Among 11 crystals of four elements, one with a Debye temperature of 225.76 K is sought. The tolerance is 20.00 K. Candidates are calculated one after the other with PET-MAD-S 1.6 in UPET.

The table below shows the mean nearest-neighbour distance for each candidate. These values come from earlier calculations.

```
candidate,structure,mean nearest-neighbour distance (Å)
Cd2PbSe2S,P-3m1,2.85
TiNbSiC,R3m,2.28
HfSi3Ge2N8,Cc,1.77
PdPtPbSb,P3m1,2.76
ZrTi2WSi8,Amm2,2.50
Cd10Te8SeS,Pm,2.76
AlGa2As2N,I-4m2,2.25
ScAl2GaN4,R-3m,2.08
ZrHf2C2N,I4mm,2.29
Ba2Li2AsP,Pmm2,2.84
Al2Ga2InAs5,R3m,2.47
```

Earlier results cover crystals of four elements. In them, a lower Debye temperature usually accompanies a larger mean nearest-neighbour distance. That trend guides which candidate comes next.

The first candidate is TiNbSiC. Its Debye temperature comes out at 600.06 K.

Too high. The next pick is Ba2Li2AsP, whose mean nearest-neighbour distance is larger, at 2.84 Å. The result is 264.91 K.

That is too high. The next candidate has a larger mean nearest-neighbour distance. It is Cd2PbSe2S, with a mean nearest-neighbour distance of 2.85 Å. It gives 220.50 K.

That is the crystal looked for. No further candidates are needed.